For Zr3HfC3N (R3m), we seek the biaxial strain in the (0001) plane giving a mean nearest-neighbour distance of 2.319 Å, with a tolerance of 0.001 Å, from PBEsol calculations carried out in Quantum ESPRESSO. Calculations are available only at 0, +0.8, +1.6 and +2.4 %.

A first run at 0 % returns 2.293 Å. It is known that stretching a crystal usually moves its atoms apart. As the result was too low, the search moved to +0.8 % and obtained 2.302 Å.

Drawing a straight line through the last two results gives about +2.31 % for the target. At +2.4 %, the nearest setting available, the result is 2.320 Å. The result meets the target of 2.319 Å within the tolerance, ending the search after three runs.